We look for the biaxial strain in the (110) plane that brings the density of Mg3CdO4 (Pm-3m) to 4.806 g/cm³, allowing a deviation of 0.010 g/cm³. The runs are PET-OMAD-S calculations carried out in UPET. Calculations are available only at -1, 0, +1 and +2 %, so the answer has to be chosen from among these settings.

The first run, at 0 %, gives 4.874 g/cm³. The result up to now is too high. It is known that stretching a crystal usually lowers its density, so the setting should be changed in that sense, and we therefore try +2 %, obtaining 4.739 g/cm³. Taking the last two runs as points on a straight line puts the target at roughly +1.0 %. Running at +1 %, as near to that as the settings allow, gives 4.807 g/cm³. The result agrees with 4.806 g/cm³ to within the tolerance, and no further runs are needed.